Search over pressure for a specified mean nearest-neighbour distance of Si3Sn (P3m1)

At what pressure does Si3Sn (P3m1) have a mean nearest-neighbour distance of 2.407 Å, within 0.001 Å? This is determined by calculation, using PBEsol in VASP. Only the settings 0, 1, 2 and 3 GPa are available for calculation.

The initial run was made at 0 GPa and gave 2.417 Å.

The result stands too high, and pressure usually brings the atoms closer together. On that basis 2 GPa is chosen next and gives 2.398 Å.

On a linear estimate the target lies at roughly 1.1 GPa, so the next run was at 1 GPa. It gives 2.407 Å.

That lies within tolerance, and no further runs are needed.

The following table summarises every run, in the sequence in which each was made.

| pressure (GPa) | mean nearest-neighbour distance (Å) |
|---|---|
| 0 | 2.417 |
| 2 | 2.398 |
| 1 | 2.407 |